Goal: a density of 7.3 g/cm³, within 0.2 g/cm³, among 8 crystals that contain chromium. One candidate per run, calculated with PBE in the unnamed code.

The mean atomic mass of each candidate is already known:

| candidate | structure | mean atomic mass (u) |
|---|---|---|
| Nb3CrGa | Pm-3m | 80.09 |
| CrCd2 | P6/mmm | 92.27 |
| CrOs3 | Cu3Au type | 155.67 |
| CrMo2Ge6 | Fmmm | 75.52 |
| CrB3S2 | P6/mmm | 24.76 |
| Sc2Cr | cubic Laves | 47.30 |
| CrAlBN2 | P4/mmm | 23.56 |
| Cr3MoSb | Pm-3m | 74.74 |

Among crystals that contain chromium, earlier results show that a higher mean atomic mass mostly goes with a higher density. This guides the choice of candidates.

The search starts with CrB3S2, whose density comes out as 2.3 g/cm³.

The result lies below the target, so the search moves to a higher mean atomic mass. Cr3MoSb, at 74.74 u, gives 6.0 g/cm³.

The last two results give a linear estimate of about 92.30 u for the mean atomic mass, so CrCd2, at 92.27 u, is next. It gives 7.7 g/cm³.

A straight line through the last two results puts the target at a mean atomic mass of about 88.15 u. Of the remaining candidates, Nb3CrGa comes nearest (80.09 u) and gives 6.2 g/cm³.

After four runs, the search stops with no crystal found. The results and the guiding rule place the required mean atomic mass between 80.09 u and 92.27 u. None of the remaining candidates lies there, and the nearest value obtained is 7.7 g/cm³, for CrCd2.